We search 13 crystals of four elements for a maximum zone-centre phonon frequency without LO shift of 369 cm⁻¹, within 20 cm⁻¹. Each candidate is calculated in turn with PBE in VASP 6.6.1.

Earlier calculations provide the bulk modulus for each candidate, as listed in the table.

| candidate | bulk modulus (GPa) |
|---|---|
| Cd4Hg2Se5S (P3m1) | 45.19 |
| Ca2TaAlO6 (P4/mmm) | 176.47 |
| HfSi2SnO8 (Cmmm) | 230.53 |
| AlGaBiN (Pmm2) | 66.10 |
| Zn2Cd2Te3Se (R3m) | 41.14 |
| CsBa2AsCl2 (P-6m2) | 20.55 |
| KNaLi2Se2 (P4mm) | 23.84 |
| Mg4TeSe2S (P3m1) | 43.45 |
| Hg4TeSeS2 (P3m1) | 42.24 |
| In2BAs2P (I-4m2) | 67.25 |
| AlGa2P2N (Imm2) | 98.59 |
| HgSiPN (P3m1) | 87.20 |
| ZnIn4CdO8 (F-43m) | 129.11 |

The choice follows a trend seen in earlier results for crystals of four elements. Those with a higher bulk modulus mostly have a higher maximum zone-centre phonon frequency without LO shift.

First comes Ca2TaAlO6. Its result is 790 cm⁻¹. The value exceeds the target. A lower bulk modulus is called for. In2BAs2P has 67.25 GPa and gives 536 cm⁻¹. Since the result is too high, KNaLi2Se2 comes next. Its bulk modulus of 23.84 GPa is lower. The calculation gives 376 cm⁻¹. This meets the target of 369 cm⁻¹, so the search ends here.